Looking through crystals of four elements for a wanted band gap

Candidates: 14 crystals of four elements. Wanted: a band gap of 1.97 eV, allowing 0.08 eV. Each is calculated in turn with PBEsol+D3(BJ) in SIESTA. Before these runs the structures were relaxed with a different method, PBE. Each candidate's mean atomic mass, known beforehand, is listed below.

| candidate | mean atomic mass (u) |
|---|---|
| Al3GaAs3P (Cm) | 50.80 |
| AlGa2In3P6 (Cm) | 58.06 |
| Al3GaIn2N6 (P3m1) | 38.70 |
| MgZn3Se2S2 (P3m1) | 55.31 |
| GaInAsP (Pmn2_1) | 72.61 |
| In2BSb2As (Pm) | 93.15 |
| MgZn2CdO4 (P3m1) | 41.43 |
| Cs2SnPbI6 (P4/mmm) | 135.31 |
| Zn5CdSeS5 (P3m1) | 56.55 |
| Rb2SnPbI6 (P4/mmm) | 125.82 |
| Ga4SbAs2P (Pm) | 72.68 |
| AlIn2Sb2As (Pm) | 95.84 |
| Al2GaInN4 (Ama2) | 36.82 |
| Na4SiGeS6 (Cm) | 32.09 |

For crystals of four elements, a higher mean atomic mass has mostly gone with a smaller band gap in earlier results. This guides the choice here. Run 1: AlIn2Sb2As, with a band gap of 0.00 eV. Too low, so next a crystal with a lower mean atomic mass: Na4SiGeS6 (mean atomic mass 32.09 u), which gives 2.23 eV. A straight line through the last two results puts the target at a mean atomic mass of about 39.52 u. Nearest of those left is Al3GaIn2N6, at 38.70 u, and it gives 1.06 eV. The last two results, joined by a straight line, meet the target at a mean atomic mass of about 33.56 u. Of the remaining crystals, Al2GaInN4 (36.82 u) is closest. It gives 1.96 eV. Match found: this is the crystal that was looked for. Search closed.